Searching films with (11-20) faces for a target electron affinity

We search 12 films with (11-20) faces for one with an electron affinity of 3.2 eV, within 0.1 eV. Each candidate is calculated in turn with r2SCAN in VASP. All calculations start from structures relaxed with PBEsol.

For each candidate the band gap is already known from earlier calculations:

```
candidate,crystal structure,film,band gap (eV)
Al2AsP(11-20),R3m,5.9 Å,0.5
SnPbTeSe(11-20),R3m,6.6 Å,0.5
LiInO2(11-20),R-3m,6.4 Å,2.0
Si2GeSn(11-20),P3m1,"6.1 Å, H-capped",2.1
RbTiPBr2(11-20),P-6m2,6.3 Å,1.6
LaYO3(11-20),P3m1,7.6 Å,3.4
AlInAsP(11-20),R3m,10.2 Å,1.2
La2MgHfO6(11-20),–,"11 Å, O at the surface",4.3
CaCuP(11-20),P6_3/mmc,4.0 Å,1.1
Sn2TeS(11-20),R-3m,8.5 Å,0.8
B4PN3(11-20),P3m1,5.4 Å,1.3
GaInN2(11-20),–,"7 Å, Ga at the surface",1.2
```

Earlier results for films with (11-20) faces show that those with a larger band gap mostly have a smaller electron affinity. This guides the choice of candidates.

First we calculate Al2AsP(11-20) and obtain 5.1 eV.

Since the value is too high, we move to Si2GeSn(11-20), which has a larger band gap (2.1 eV). The result is 3.1 eV.

This crystal meets the target of 3.2 eV, so the search stops after two runs.